At which pressure does the density of Ga (diamond) come to 4.89 g/cm³, within 0.02 g/cm³? To answer this, PBEsol calculations are run in the unnamed plane-wave code at several settings. The set of settings for which runs can be carried out is fixed to -2, -1, 0, 0.3, 0.7, 1.5, 3, 5, 7.5 and 10 GPa.

The starting point is 0 GPa, and the result there is 4.85 g/cm³.

The next setting follows from the fact that pressure raises the density. Since the value so far is too low, the run is made at 0.3 GPa, and the result is 4.89 g/cm³. With this result inside the tolerance, the workflow stops, having used two runs in total.